Finding the share of S replaced by Te that gives Li3NbS4 (P-43m) a chosen Young's modulus

Using GPAW 26.7.0 with PBEsol, runs at several values of the share of S replaced by Te are made until the Young's modulus of Li3NbS4 (P-43m) is within 0.4 GPa of 7.7 GPa. Runs are available only at the following settings: 0, 25, 50, 75 and 100 %.

The search starts at 75 %, which gives 11.6 GPa.

That is too high. One run does not show which way to go, so a second run follows at 100 %. It gives 7.5 GPa.

That is within the tolerance of the target, so the search ends after two runs in total.

By interpolation between the runs, 7.7 GPa exactly corresponds to about 98.8 %.